The question here is which biaxial strain in its plane brings the electron affinity of CdI2 (single layer) to 3.856 eV, within 0.006 eV. We answer it with PBEsol calculations in Quantum ESPRESSO. The choice is limited to the settings that can actually be calculated, namely 0, +1, +2 and +4 %.

A first calculation at +2 % yields 3.916 eV. It is too high so far, but one run alone cannot tell us which way to move. A second run at +1 % gives 3.887 eV. The linear estimate from the last two runs is about -0.1 %. The nearest setting to that is 0 %, and the run there gives 3.858 eV. That is close enough, and the search ends.